# Adjusting biaxial strain in the (11-20) plane to reach a target mean nearest-neighbour distance in AlSb (wurtzite)

At which biaxial strain in the (11-20) plane does AlSb (wurtzite) have a mean nearest-neighbour distance of 2.7034 Å, to within 0.0030 Å? Calculations with PBE in VASP are used to answer this. We can run the calculations at -2.4, -1.2, 0, +1.2 and +2.4 %, and at no other settings.

Starting at 0 %, the calculation gives 2.6954 Å. Our value at this stage is too low, and stretching a crystal usually moves its atoms apart. The next setting is therefore +2.4 %, with a result of 2.7136 Å.

Using a straight line through the two latest results gives about +1.1 %, and the run at +1.2 %, the nearest setting, gives 2.7043 Å. Being within the tolerance, this result concludes the search.